Tuning the density of InHO2 (Pmn2_1) by varying the strain along [001] under uniaxial stress

At which strain along [001] under uniaxial stress does the density of InHO2 (Pmn2_1) come to 6.254 g/cm³, within 0.007 g/cm³? We answered this with PBEsol calculations in VASP. Only -3, -1.5, 0, +1.5 and +3 % are available as settings for the runs.

The first run, at 0 %, gives 6.182 g/cm³. The current result is too low. Because stretching a crystal usually lowers its density, the search moved to -1.5 %, which gave 6.217 g/cm³. A straight line through the last two runs points to about -3.1 %. The run at -3 %, the nearest setting, gives 6.250 g/cm³. This lies within the tolerance, which ends the search after three runs.

All runs described above are collected in the following table, in order.

| strain (%) | density (g/cm³) |
|---|---|
| 0 | 6.182 |
| -1.5 | 6.217 |
| -3 | 6.250 |